### Finding a crystal with a chosen Young's modulus among crystals that contain sulfur

For a set of 14 crystals that contain sulfur, the task is to find one with a Young's modulus of 51.76 GPa, within 2.00 GPa. Candidates are calculated one by one with PET-MAD-S 1.6+D3(BJ) in UPET.

Values of formation energy from earlier calculations are collected for all candidates in the following table.

```
candidate,structure,formation energy (eV/atom)
GaInS2,P6_3mc,-0.7675
Bi4TeSe3S2,Cm,-0.4549
NbReMoS6,Cm,-1.0184
Cd6Te4SeS,C222,-0.6082
La6Ag2SiGeS14,P3,-1.9071
In4Se3S,P-6m2,-0.6879
Zn3Be2SeS4,R3m,-1.0484
Mg2Zn3SeS4,R3m,-1.2673
Al4Cu4TeSe3S4,P1,-0.8144
Zn2Cd2TeS3,Pmm2,-0.8093
Hf3Se2S4,P-3m1,-1.7808
Cd4Hg2TeS5,P3m1,-0.6100
CdHgSeS,P3m1,-0.5093
In3SbSe4S2,Cm,-0.6211
```

The choice was guided by earlier results for crystals that contain sulfur, among which those with a higher formation energy mostly have a lower Young's modulus.

For the first candidate, Hf3Se2S4, the result is 55.14 GPa.

Too high, so a crystal with a higher formation energy is tried: Mg2Zn3SeS4, at -1.2673 eV/atom, which gives 69.17 GPa.

Mg2Zn3SeS4 moves the result away from the target instead of closer, so other factors besides the formation energy matter. The search goes on. Since the value is too high, the next candidate is Al4Cu4TeSe3S4, with a higher formation energy of -0.8144 eV/atom. Its result is 80.84 GPa.

Contrary to the rule of thumb, the result for Al4Cu4TeSe3S4 is further from the target. This means the formation energy is not all that counts, and another candidate is needed. Since the value is too high, the next candidate is Bi4TeSe3S2, with a higher formation energy of -0.4549 eV/atom. Its result is 52.85 GPa.

The result matches the target of 51.76 GPa within the tolerance, so this crystal is the one sought.